**Identifying a crystal with a given volume per atom among crystals of space group R-3m**

Using vdW-DF-C09 in SIESTA, we calculate the volume per atom of 12 crystals of space group R-3m one by one until a value of 24.107 Å³, within 0.900 Å³, is found.

The following table gives the mean atomic mass, which is known for all candidates.

```
candidate,mean atomic mass (u)
Zr5Al2C3,54.6
ZnCl2,45.4
CsLaSe2,107.4
NiSb2Te4,116.1
YCl,62.2
HgPbO2,109.9
Ti5Al2C3,32.9
Bi2Te3,160.2
Hf5Al2C3,98.2
LiLa2Ag3,101.4
LiBiBr4,89.3
LiCoO2,24.5
```

In crystals of space group R-3m, as earlier results show, those with a higher mean atomic mass mostly also have a larger volume per atom. The search is directed accordingly.

For CsLaSe2, the first candidate, the volume per atom comes out as 34.943 Å³.

The result lies above the target. Moving to a lower mean atomic mass, we calculate Zr5Al2C3 (mean atomic mass 54.6 u) and find 16.315 Å³.

From the last two results, a linear estimate suggests a mean atomic mass of about 76.7 u. We therefore calculate LiBiBr4, whose mean atomic mass of 89.3 u is the closest left, and obtain 27.385 Å³.

The value exceeds the target, so we turn to a lower mean atomic mass and calculate YCl (62.2 u), which yields 26.627 Å³.

The search ends here without a match for the target of 24.107 Å³. The results obtained so far, read alongside the guiding rule, indicate that the wanted crystal should have a mean atomic mass between 54.6 u and 62.2 u. No candidate that remains untried has a mean atomic mass in this interval. Of the crystals computed, YCl came closest, with a value of 26.627 Å³.